Among 11 crystals of four elements, one is sought with an effective electron mass of 0.57 mₑ, within 0.02 mₑ. Since each effective electron mass must be calculated with PBEsol in the unnamed plane-wave code, the candidates are taken one by one.

The table below lists the band gap of every candidate, taken from earlier calculations.

\begin{tabular}{lrr}
\hline
candidate & structure & band gap (eV) \\
\hline
AlInAsP & Pm & 1.0 \\
YSc4BN6 & P3m1 & 1.0 \\
Mg2ZnHg3O6 & C2/m & 1.5 \\
Al4GaAsP4 & R3m & 1.3 \\
SiGe2PbO8 & Cmm2 & 0.8 \\
La2TaSbO8 & Cm & 3.1 \\
Mg2Cd3Te3Se2 & Cm & 1.1 \\
AlInCdO4 & R3m & 1.0 \\
Mg2TaAlO6 & Fm-3m & 1.7 \\
Sc2AlInO6 & P-6m2 & 2.5 \\
BaSrTi2O6 & Pmma & 1.8 \\
\hline
\end{tabular}

For crystals of four elements, earlier results indicate that a larger band gap mostly goes with a larger effective electron mass, and the choice of candidates is guided by this.

Starting with AlInAsP, the effective electron mass is found to be 0.10 mₑ.

The result falls short of the target. The next candidate therefore has a larger band gap: Mg2TaAlO6 (1.7 eV), which gives 0.31 mₑ.

A straight line through the last two results puts the target at a band gap of about 2.6 eV. Of the remaining candidates, Sc2AlInO6 comes nearest (2.5 eV), and it gives 0.55 mₑ.

Since this is within the tolerance, this crystal is the one that was looked for.